In this example, runs with PET-OMAD-S in UPET are made at different settings of biaxial strain in the (10-10) plane until the volume per atom of ScInS2 (P6_3/mmc) lies within 0.030 Å³ of 21.138 Å³. The setting can take only the values -1, -0.5, 0, +0.5 and +1 %, and each run uses one of these.

Starting at +0.5 %, the calculation gives 21.581 Å³.

The value so far is too high. Since stretching a crystal usually gives it more volume, the next setting is 0 %, which gives 21.441 Å³.

From a linear estimate based on the last two runs, the target should be reached at roughly −1.08 %. The nearest available setting is −1 %, so the next run is made there. It gives 21.157 Å³.

Since this value is within the tolerance, no further run is needed. In total, the search took three runs.